A search was made for the pressure at which the volume per atom of TaSbO5 (I4mm) equals 17.84 Å³ to within 0.08 Å³, using SevenNet-0 as implemented in SevenNet. Calculations are available only at 0, 3, 6 and 9 GPa, so the search is confined to these settings.

The search begins at 0 GPa, where the value is 18.85 Å³. It is known that pressure lowers the volume per atom. As the result so far was too high, the search continued with 3 GPa, yielding 18.34 Å³. A linear estimate based on the two most recent runs places the target near 5.9 GPa, so the next calculation is made at 6 GPa, the closest available setting. It yields 17.84 Å³. This lies within the tolerance, and the search ended there.